# Selection from crystals of space group P31m by transverse speed of sound

Which of 14 crystals of space group P31m has a transverse speed of sound of 1.95 km/s, within 0.10 km/s? The transverse speed of sound is calculated with MACE-MPA-0 in MACE, one candidate at a time.

The table lists the volume per atom of the candidates, as obtained in earlier calculations.

<table>
<tr><th>candidate</th><th>volume per atom (Å³)</th></tr>
<tr><td>GeSn6C5</td><td>18.102</td></tr>
<tr><td>Mg3Cd3Se5S</td><td>28.092</td></tr>
<tr><td>Mg3Si2GeN6</td><td>11.528</td></tr>
<tr><td>Ti5SiC6</td><td>11.804</td></tr>
<tr><td>Na2LiGa3Se3S3</td><td>19.982</td></tr>
<tr><td>Al3Ga2InP6</td><td>21.764</td></tr>
<tr><td>B6AsP2N3</td><td>9.334</td></tr>
<tr><td>Mg3Si2GeP3N3</td><td>15.805</td></tr>
<tr><td>Al6As3PN2</td><td>17.580</td></tr>
<tr><td>ScGa3In2N6</td><td>13.557</td></tr>
<tr><td>Si9GeSn2</td><td>22.954</td></tr>
<tr><td>Zn2Be3CdTe3Se3</td><td>24.265</td></tr>
<tr><td>Si5Ge4Sn3</td><td>24.899</td></tr>
<tr><td>Ta5SiC6</td><td>12.589</td></tr>
</table>

In earlier results for crystals of space group P31m, the transverse speed of sound is mostly lower when the volume per atom is larger. This relation is used to select the next candidate.

First, Ti5SiC6 is calculated. Its transverse speed of sound is 4.56 km/s. Since the value exceeds the target, a crystal with a larger volume per atom is chosen next. This is Mg3Cd3Se5S, at 28.092 Å³, which gives 1.94 km/s. This lies inside the tolerance, which identifies this crystal as the one sought.